For TaSi (P6_3/mmc), the pressure was sought at which the lattice parameter a equalled 4.3708 Å to within 0.0020 Å. All runs used MACE-MPA-0 in MACE. Runs were possible only at 0, 1.5, 3 and 4.5 GPa.

The first run, at 0 GPa, gave 4.3884 Å.

Because pressure usually shortens the lattice parameters, and because the value so far was too high, the search continued with 1.5 GPa. This run gave 4.3716 Å.

This was within the tolerance, and the search ended after two runs.